Among 13 crystals that contain aluminium, which has a shear modulus of 191.9 GPa, within 7.0 GPa? To find out, we calculated the shear modulus of one candidate at a time with PBEsol in the unnamed code.

From earlier calculations, the formation energy of each candidate is known. We list these values here.

```json
[
  {"candidate": "Al2In4PN5 (P3m1)", "formation energy (eV/atom)": -0.2469},
  {"candidate": "ZrHfAlN3 (I4mm)", "formation energy (eV/atom)": -1.5641},
  {"candidate": "Al4AsP3 (Amm2)", "formation energy (eV/atom)": -0.5376},
  {"candidate": "Al4Pt (I4/mmm)", "formation energy (eV/atom)": -0.3794},
  {"candidate": "AlB5N6 (P3m1)", "formation energy (eV/atom)": -1.1291},
  {"candidate": "AlNi2AgTe4 (I-42m)", "formation energy (eV/atom)": -0.1058},
  {"candidate": "Al5Co (I4/mcm)", "formation energy (eV/atom)": -0.2711},
  {"candidate": "Sc2AlIn2N5 (R3m)", "formation energy (eV/atom)": -0.9373},
  {"candidate": "Al3P2N (Cmc2_1)", "formation energy (eV/atom)": -0.7802},
  {"candidate": "TaAlCoPt (P4mm)", "formation energy (eV/atom)": -0.6409},
  {"candidate": "ZrTaAlC (P6_3mc)", "formation energy (eV/atom)": -0.6666},
  {"candidate": "AlGa3In2As6 (P3m1)", "formation energy (eV/atom)": -0.2677},
  {"candidate": "AlIn5Sb3As3 (P3m1)", "formation energy (eV/atom)": -0.1231}
]
```

Among crystals that contain aluminium, a higher formation energy mostly goes with a lower shear modulus, according to earlier results. This guides which candidate to try next. The search begins with ZrTaAlC. Its shear modulus is 117.8 GPa. Since the result is too low, we moved to a lower formation energy and calculated Sc2AlIn2N5 (-0.9373 eV/atom), obtaining 117.3 GPa. The result for Sc2AlIn2N5 moved away from the target, against the rule of thumb, so the formation energy is not all that matters here. The search continues nonetheless. Since the result is too low, we moved to a lower formation energy and calculated ZrHfAlN3 (-1.5641 eV/atom), obtaining 190.0 GPa. That matches the target of 191.9 GPa, so this is the crystal sought, found after three runs.